Among 13 point defects in crystals that contain scandium, the one sought has a substitution energy of 5.62 eV, allowing 0.20 eV. Its substitution energy is obtained candidate by candidate with SevenNet-0 in SevenNet. Below, the change in volume per atom of each candidate is given as found in earlier calculations.

```
candidate      crystal structure                                                              defect  change in volume (%)
Sc2InN3                    P-3m1  Ge-doped, +3% biaxial strain in the (0001) plane, cell of 24 atoms                  -0.9
ScAlO3                       R32                                          Zn-doped, cell of 40 atoms                   2.0
ScAlIn2N4                   P2/m   Sn-doped, −1% biaxial strain in the (001) plane, cell of 32 atoms                   0.2
Sr3Sc2Cu2S2O5             I4/mmm                                          Se-doped, cell of 28 atoms                   1.2
LuScAl2O6                  P-3m1                                           F-doped, cell of 30 atoms                   1.1
Sc3Al2N5                    R-3m                                          Zn-doped, cell of 40 atoms                   1.1
ScAl5N6                       Cm                                          Si-doped, cell of 36 atoms                   4.2
Sc2AlGaIn2N6                Pmm2                                          Sn-doped, cell of 24 atoms                   0.2
Sc3GaN4                     Pmm2                                          Si-doped, cell of 32 atoms                  -1.3
ScFe2                cubic Laves                                          Zr-doped, cell of 24 atoms                   0.5
ScP                    rock salt                                          Hf-doped, cell of 32 atoms                  -0.5
ScGaInN3                    P3m1                                          Si-doped, cell of 24 atoms                  -1.2
Sc2Al                   P6_3/mmc                                          Ge-doped, cell of 36 atoms                   0.0
```

For point defects in crystals that contain scandium, earlier results show that the substitution energy is mostly higher where the change in volume per atom is larger. This rule guides which candidate comes next.

For Sn-doped Sc2AlGaIn2N6, the first candidate, the calculation gives 0.89 eV. With the result too low, Si-doped ScAl5N6 is chosen for its larger change in volume per atom of 4.2 %. It returns 5.69 eV. The search ends here, since this crystal meets the target of 5.62 eV.